### CdTe (zinc blende): strain along [110] under uniaxial stress needed for a chosen mean nearest-neighbour distance

This search looks for the strain along [110] under uniaxial stress that brings the mean nearest-neighbour distance of CdTe (zinc blende) to 2.8411 Å, within 0.0002 Å, using r2SCAN in the unnamed plane-wave code. Runs are possible only at -1.6, -0.8, 0, +0.8 and +1.6 %.

At −1.6 % the result is 2.8321 Å. Stretching a crystal usually moves its atoms apart. With the current value too low, that points to 0 %, which gives 2.8396 Å. Moving further in the same direction, to +0.8 %, gives 2.8405 Å. By a straight line through the last two points, the target lies at about +1.33 %. The run at +1.6 %, the closest setting available, gives 2.8411 Å. Target reached within the tolerance after four runs, so no further runs are needed.